Selection from crystals of space group P4mm by formation energy

The formation energy is calculated with SevenNet-l3i5 in SevenNet for one candidate at a time, until one of 11 crystals of space group P4mm gives -2.69 eV/atom within 0.10 eV/atom. Each candidate is listed below together with its known mean atomic mass.

```
candidate,mean atomic mass (u)
Cu8Sb3As,79.0
Hf5Nb3C8,79.2
Fe2Ni3Pt3,109.1
MnCdFePb,107.6
CaSn2PbO6,58.1
CaZr2PbO6,52.6
NaNbAl2O6,26.6
SrZrCu4Si4,54.5
MgTiO3,24.0
Mn2Cu2SbAs,72.3
CrInFeCu,71.6
```

For crystals of space group P4mm, earlier calculations indicate that the formation energy is mostly higher where the mean atomic mass is higher. Candidates are selected with this in mind.

The first candidate is Hf5Nb3C8, with a formation energy of -0.84 eV/atom. Since the value is too high, NaNbAl2O6 is calculated next for its lower mean atomic mass of 26.6 u. The result is -2.30 eV/atom. Too high. A lower mean atomic mass is chosen next, that of MgTiO3 (24.0 u), which yields -2.75 eV/atom. A value of -2.75 eV/atom is obtained for MgTiO3, meeting the target of -2.69 eV/atom. Three runs were needed in total.